## Among crystals of space group I4mm that contain selenium, a crystal with a given density

Here 8 crystals of space group I4mm that contain selenium are searched for a density of 4.81 g/cm³, within 0.10 g/cm³, with one candidate at a time calculated by PBE in VASP. Each candidate's mean atomic mass is known beforehand and appears in the table below.

| candidate | mean atomic mass (u) |
|---|---|
| Bi2Se3 | 131 |
| Be3CdSe4 | 57 |
| SnSe | 99 |
| Be3TeSe2 | 52 |
| Si4Se3 | 50 |
| Sn3Se | 109 |
| Ga2GeSe3 | 75 |
| PbSe | 143 |

Among crystals of space group I4mm that contain selenium, a higher mean atomic mass has mostly gone with a higher density in earlier results, and this guides the search. Calculated first, Be3TeSe2 gives 4.36 g/cm³. That is too low, so a crystal with a higher mean atomic mass comes next: Be3CdSe4, whose mean atomic mass is 57 u. It gives 4.07 g/cm³. Against expectation, Be3CdSe4 led away from the target, so factors besides the mean atomic mass matter. The search continues nonetheless. With the result below the target, SnSe is chosen for its higher mean atomic mass of 99 u. It gives 5.91 g/cm³. On a straight line through the two latest results, the target lies near a mean atomic mass of 74 u. Among the remaining candidates, Ga2GeSe3 (75 u) is closest and yields 4.82 g/cm³. The crystal thus meets the target within the tolerance, and the search ended.